# A target mean nearest-neighbour distance among crystals of four elements

Calculations with r2SCAN+rVV10 in the unnamed plane-wave code are made one candidate at a time, to find which of 11 crystals of four elements has a mean nearest-neighbour distance of 2.62 Å, within 0.03 Å. For every candidate, the mean atomic mass is known in advance, as follows.

\begin{tabular}{lr}
\hline
candidate & mean atomic mass (u) \\
\hline
ZnAlInO4 (Imma) & 38.7 \\
AlGaIn3P5 (Cm) & 59.6 \\
K2Ge2Pb2O7 (P-3) & 57.7 \\
MgZn2Ge3O6 (P3m1) & 39.1 \\
AlGa3PN3 (Cm) & 38.6 \\
TaPtSe2S2 (C2/m) & 99.7 \\
ScIn2Cu3O6 (C2/m) & 46.8 \\
In2Ag3BiO6 (C2/m) & 71.5 \\
Re2W2Te7Se (P3m1) & 142.7 \\
AlGa4In3P8 (Pm) & 56.1 \\
MgZnSn2O6 (R3) & 42.3 \\
\hline
\end{tabular}

Previous results offer a hint for crystals of four elements: where the mean atomic mass is higher, the mean nearest-neighbour distance is mostly larger too. The search starts with ZnAlInO4, which gives 1.97 Å. To bring the value up, a crystal with a higher mean atomic mass is chosen: TaPtSe2S2, at 99.7 u. It gives 2.47 Å. Since the value is below the target, Re2W2Te7Se follows, its mean atomic mass of 142.7 u being higher. It returns 2.68 Å. In the end, no crystal turned up. Between 99.7 u and 142.7 u is where the mean atomic mass of the sought crystal ought to fall, according to both the rule behind the search and the values obtained so far, but every candidate not yet tried lies outside that band. The best near miss was Re2W2Te7Se, at 2.68 Å.